**Screening crystals of space group C2 for a target minimum optical phonon frequency**

This search goes through 10 crystals of space group C2 one at a time, calculating the minimum optical phonon frequency with PET-OMat-S in UPET, until one reaches 133.7 cm⁻¹ within 4.0 cm⁻¹. For each candidate, the bulk modulus from previous calculations is listed below.

```
candidate,bulk modulus (GPa)
Ta2NbSi3Ge3,165.3
ZrTi2NbSi6Ge2,132.2
VCrP8,110.7
TaCrP8,114.9
Cd4Bi6ICl,14.9
AlGa2In3Sb6,40.3
Co4SiGe7,129.9
V4Si7Ge,166.6
NaFeP2S7,15.7
NbCrP8,112.6
```

Earlier results for crystals of space group C2 show that those with a higher bulk modulus mostly have a higher minimum optical phonon frequency, which guides the choice here.

First up is Co4SiGe7, which gives 110.2 cm⁻¹. The value falls short, so we pick V4Si7Ge, with a higher bulk modulus of 166.6 GPa. Result: 132.6 cm⁻¹. This is the crystal we were looking for, so the search stops here.